# Searching crystals of space group Pm for a target minimum direct gap

Among 10 crystals of space group Pm, we seek one whose minimum direct gap equals 2.3 eV within 0.1 eV. The minimum direct gap is computed with HSE06@PBE in GPAW 26.7.0, for a single candidate per run. All structures come from a preceding relaxation carried out with PBE.

The following table gives the known mean atomic mass of the candidates.

| candidate | mean atomic mass (u) |
|---|---|
| MgZn2CdTe4 | 97.23 |
| Al2GaInP4 | 45.30 |
| ZnSnO2 | 54.02 |
| Si3GeSnPbN8 | 42.49 |
| HfSi5N8 | 30.78 |
| Si5GeN8 | 23.22 |
| Sn2CN4 | 43.64 |
| ZrSiGeN4 | 35.42 |
| BeCd2HgTe4 | 118.10 |
| MgZnCd2Se4 | 78.80 |

Earlier results for crystals of space group Pm show that those with a higher mean atomic mass mostly have a smaller minimum direct gap. This guides the choice of the next candidate.

The first calculation, for Sn2CN4, gives 0.9 eV. Too low. The next candidate should have a lower mean atomic mass, so we take Si5GeN8, whose mean atomic mass is 23.22 u. Result: 5.6 eV. From a linear estimate through the two most recent results, the target should lie at a mean atomic mass of about 37.56 u. The next candidate is ZrSiGeN4, with 35.42 u, and it gives 3.2 eV. A straight line through the two latest points gives a mean atomic mass of about 40.00 u. The nearest candidate left is Si3GeSnPbN8 (42.49 u), which gives 2.3 eV. The search is complete: this is the crystal we were after, found after four runs.